This report tracks a search: we vary the biaxial strain in the (001) plane for Ga2AsP (Pmn2_1) until its mean nearest-neighbour distance reaches 2.3902 Å within 0.0020 Å, calculating with r2SCAN in the unnamed code. At present the workflow accepts just the settings -2, -1, 0, +1 and +2 %.

The first run, at -2 %, gives 2.3638 Å.

The current value is too low, and stretching a crystal usually moves its atoms apart. The next run therefore uses 0 % and returns 2.3809 Å.

A linear estimate from the last two runs puts the target near +1.1 %. We run the nearest available setting, +1 %, and get 2.3893 Å.

This is within the tolerance, so the search ends.